# Search over biaxial strain in the (0001) plane for the volume per atom of In2Se3 (R-3c)

At which biaxial strain in the (0001) plane does In2Se3 (R-3c) have a volume per atom of 26.122 Å³? Tolerance 0.050 Å³. Runs use r2SCAN in VASP. The available settings are -1.6, -0.8, 0, +0.8 and +1.6 %. Nothing in between can be run.

Started at -0.8 %. Result: 25.657 Å³.

So far the value is too low. We know that stretching a crystal usually gives it more volume. That points to +0.8 %, which gives 26.110 Å³. The result is within the tolerance. The search is finished after two runs.